### Screening crystals that contain molybdenum for a target mean nearest-neighbour distance

This brief searches 11 crystals that contain molybdenum for a mean nearest-neighbour distance of 2.436 Å within 0.020 Å. Candidates are calculated one by one with PBEsol in VASP.

The candidates are listed below with their mean atomic mass, which is already known.

| candidate | structure | mean atomic mass (u) |
|---|---|---|
| TiMo | Cmme | 71.91 |
| W2MoSe9 | Cmmm | 97.86 |
| MoSbP | Cmc2_1 | 82.89 |
| VMoB4 | Pmmm | 31.69 |
| Ti3MoSi3Ge | Pmm2 | 49.55 |
| TaW2Mo2C5 | P-6m2 | 80.06 |
| PtMoTe4 | P-3m1 | 133.57 |
| W3Mo5N8 | P-6m2 | 71.46 |
| FeMoAsP | P3m1 | 64.42 |
| TiTaMo2 | Cmm2 | 105.18 |
| ZrMo7Si8 | Pmmm | 61.72 |

Earlier results for crystals that contain molybdenum show that those with a higher mean atomic mass mostly have a larger mean nearest-neighbour distance, which guides the choice. First comes FeMoAsP. Its mean nearest-neighbour distance is 2.319 Å. That is too low. The next candidate has a higher mean atomic mass: TaW2Mo2C5 (80.06 u), which gives 2.186 Å. Contrary to the rule of thumb, the result for TaW2Mo2C5 moves away from the target, so the mean atomic mass is only a rough guide. The search continues. As the value is below the target, TiTaMo2 is chosen next for its higher mean atomic mass of 105.18 u. It yields 2.681 Å. A straight line through the last two results puts the target at a mean atomic mass of about 92.75 u. Of those left, W2MoSe9 comes nearest (97.86 u) and gives 2.447 Å. This crystal is the one sought, and the search ends.